**Tuning the volume per atom of NaSbTe2 (R-3m) through the share of Te replaced by Se**

To see where the volume per atom of NaSbTe2 (R-3m) comes to 30.2 Å³ within 0.3 Å³, I varied the share of Te replaced by Se and calculated each case with MACE-MPA-0+D3(BJ) in MACE. Any run I do has to be at one of 0, 25, 50, 75 and 100 %, as no other settings are possible.

I began with 50 %, which gave 27.8 Å³. The value was below the target. Since a single run doesn't show the direction, I made a second one at 100 %, which gave 25.1 Å³.

Following a straight line through the last two results, I expected the target near 6 %. So I tried 0 %, the nearest setting, and got 30.2 Å³. This is close enough to 30.2 Å³, and the search ended with that run.